The mean nearest-neighbour distance of Sc2Ga2InN5 (R-3m) was to be brought to 2.1953 Å, within 0.0010 Å, by choosing the biaxial strain in the (0001) plane. Each run used PET-MAD-S 1.6 in UPET. Runs were possible only at 0, +0.75, +1.5 and +2.25 %.

Run 1 was made at 0 % and gave 2.1859 Å.

It is known that stretching a crystal usually moves its atoms apart. Because the current value was too low, +0.75 % was chosen next. It gave 2.1950 Å. This was close enough to 2.1953 Å to end the search. In total it took two runs.